### MgTe (P4_2/mnm): finding the pressure that gives the wanted band gap

We want the band gap of MgTe (P4_2/mnm) to be 3.09 eV, give or take 0.01 eV. The setting we change is the pressure. Each run is an SCAN+rVV10 calculation in VASP. Pick from 0, 0.5, 1 and 1.5 GPa. Those are the only settings we can run.

The first run, at 0 GPa, gives 2.99 eV. The first run sat at one end of the settings, and the value was too low. There is nowhere to go but the other way. So the next run uses 0.5 GPa, which gives 3.04 eV.

A straight line through the last two runs reaches the target at about 1.00 GPa. The nearest available setting is 1 GPa. It gives 3.09 eV. That falls within the tolerance. We are done after three runs.